We want the shear strain between [1-100] and [11-20] at which Ca2NCl (R-3m) has a band gap of 3.554 eV, within 0.010 eV. To find it, runs are made with HSE06@PBE in GPAW. Before these calculations, the structures were relaxed with PBEsol. Calculations can be run only at the following settings: 0, +1.5, +3 and +4.5 %.

The first run, at +1.5 %, gives 3.627 eV. This is above the target. With only one result, the direction is not yet known, so a second run at 0 % is needed. It yields 3.670 eV. A straight line through the last two runs reaches the target at about +4.0 %. The nearest available setting is +4.5 %, which gives 3.531 eV. One result at +1.5 % and another at +4.5 % lie on either side of the target, so we take +3 %, which lies between them. The result is 3.579 eV. The search ends without a setting that fits. Between +3 % and +4.5 %, which sit next to each other among the available settings, the results bracket 3.554 eV but both miss the tolerance. The nearer one is +4.5 %, giving 3.531 eV, and a straight-line estimate places the target at about +3.8 %.